This section determines the strain along [100] under uniaxial stress at which K2PtH4 (I4/mmm) has a volume per atom of 18.59 Å³, within 0.01 Å³, using PBE in GPAW. For this search, the permitted settings are -2.4, -1.6, -0.8 and 0 % and no others.

The first run, at 0 %, gives 18.81 Å³. So far the value is too high. Since stretching a crystal usually gives it more volume, the next setting lies on the side that corrects this, and -0.8 % gives 18.73 Å³. From a linear estimate through the last two runs, the target lies at about -2.20 %. The closest setting, -2.4 %, gives 18.59 Å³. Since the result falls within the tolerance of the target, the search ends.